## Among crystals of space group Amm2, a crystal with the right formation energy

One of 11 crystals of space group Amm2 is wanted with a formation energy of -2.703 eV/atom, within 0.090 eV/atom. Candidates are calculated one at a time with PBE, using CP2K 2026.2. What earlier calculations tell us about the mean nearest-neighbour distance of the candidates is summarised in this table.

```
candidate,mean nearest-neighbour distance (Å)
Ge7Pb,2.539
Ca2CuGe,2.737
SrCaRu2O6,2.100
Al4As3P,2.440
BaTi2SnO6,1.997
Nb3Ru2C2N3,2.197
HfTaSi4,2.551
Sr2Zr2Sb3Cl3,2.858
Ta2Nb3N5,2.219
BaSn2PbO6,2.214
BaTi2PbO6,2.031
```

The choice is guided by a trend seen in earlier results for crystals of space group Amm2: those with a larger mean nearest-neighbour distance mostly have a higher formation energy as well.

First in line is Sr2Zr2Sb3Cl3, with a calculated formation energy of -1.173 eV/atom. Being too high, the result points towards a smaller mean nearest-neighbour distance, so Al4As3P is tried next. Its mean nearest-neighbour distance is 2.440 Å, and it yields -0.539 eV/atom. The result for Al4As3P moved away from the target, against the rule of thumb, so the mean nearest-neighbour distance is evidently not all that counts. The search goes on. Since the value is above the target, the search moves to a crystal with a smaller mean nearest-neighbour distance, namely BaTi2SnO6 (1.997 Å), which gives -2.671 eV/atom. That falls inside the tolerance, so this is the crystal the search set out to find.